Task: set the biaxial strain in the (0001) plane so that the in-plane stress of Al3Ni (R-3m) is 1.473 GPa, within 0.200 GPa. Method: CHGNet 0.3.0. Program: the chgnet package. Calculations can be done at -1.5, -0.75, +0.75 and +1.5 % and at no other setting.

Run 1 is at −0.75 %. It gives −0.869 GPa. The value so far is too low. Since more stretching needs more tensile stress, the next setting is +0.75 %. It gives 0.877 GPa.

A linear estimate from the last two runs gives about +1.26 %. The run is made at +1.5 %, the nearest setting. Result: 1.612 GPa. This lies within the tolerance. The search is complete after three runs.